# Selecting among crystals of the Cu3Au type that contain lead by their formation energy

We searched 12 crystals of the Cu3Au type that contain lead for a formation energy of −0.3008 eV/atom (within 0.0200 eV/atom). The formation energy of each candidate was computed in turn with PBEsol in VASP 6.6.1.

The volume per atom of each candidate is known from earlier calculations and is listed below.

```
candidate  volume per atom (Å³)
SrPb3                     30.14
AlPb3                     27.58
CdPb3                     28.19
CaPb3                     28.81
BaPb3                     31.64
MgPb3                     27.94
EuPb3                     28.51
AgPb3                     26.54
Ca3Pb                     31.15
ThPb3                     28.30
Zn3Pb                     18.95
Pd3Pb                     16.46
```

In earlier results for crystals of the Cu3Au type that contain lead, candidates with a larger volume per atom mostly had a lower formation energy, so we let the volume per atom steer the search.

For Ca3Pb, the first candidate, we obtain −0.4171 eV/atom.

The result falls short of the target, which points to a smaller volume per atom. We therefore take CaPb3 (28.81 Å³) and obtain −0.3611 eV/atom.

Drawing a straight line through the last two points, we expect the target at a volume per atom of roughly 26.29 Å³. AgPb3, at 26.54 Å³, is the nearest of those remaining and gives 0.0918 eV/atom.

A straight line through the last two results puts the target at a volume per atom of about 28.51 Å³. Of the candidates left, EuPb3 comes nearest, with 28.51 Å³, and it gives −0.4549 eV/atom.

The last two results, joined by a straight line, suggest a volume per atom of about 27.95 Å³. Among the remaining crystals, MgPb3 with 27.94 Å³ is closest. Its result is −0.0325 eV/atom.

The value lies above the target, so we move to ThPb3, whose larger volume per atom of 28.30 Å³ should help. It gives −0.2834 eV/atom.

That result lies within the tolerance, which makes this crystal the one sought. The search took six runs in total.